Finding the pressure that gives CaAg2S2 (P-3m1) a chosen density

The question here is at which pressure the density of CaAg2S2 (P-3m1) comes to 5.724 g/cm³, to within 0.050 g/cm³. Calculations with r2SCAN in VASP are used to find it. The settings open to us are limited to 0, 5, 10 and 20 GPa, so only these can be considered.

We begin at 5 GPa, which gives 5.467 g/cm³.

The result is too low. Physics helps with the next choice here: pressure raises the density. Following this, we move to 10 GPa, which gives 5.752 g/cm³. This value is close enough to the target, so the search is finished.